For Mg3ZnTe4 (P-43m), the band gap depends on biaxial strain in the (111) plane. Which value gives 2.784 eV, within 0.030 eV? HISS calculations in the unnamed code decide. The structures were relaxed beforehand with r2SCAN, a different method. Each run must use one of the listed settings. These are 0, +1.5, +3 and +4.5 %.

The first run, at 0 %, gives 3.123 eV. Because the first run sat at the end of the range and came out too high, only one side can be searched. +1.5 % is tried next. It yields 2.943 eV. By a straight line through the last two points, the target lies at about +2.8 %. The run at +3 %, the nearest setting, gives 2.765 eV. Target reached: +3 % gives 2.765 eV. The search needed three runs.